Here, PET-OMat-S calculations in UPET locate the strain along [001] under uniaxial stress that gives NdAl2Ni (Cmcm) a volume per atom of 19.024 Å³ to within 0.010 Å³. Only the settings -2, -1, 0, +1 and +2 % are available for this search.

The first run, at 0 %, gives 19.080 Å³.
The current value is too high. It is known that stretching a crystal usually gives it more volume. This points the search to −2 %, and the run there gives 18.954 Å³.
A straight line through the two latest results meets the target near −0.9 %. The closest available setting is −1 %, which gives 19.018 Å³.
With this result inside the tolerance, the search concludes after three runs.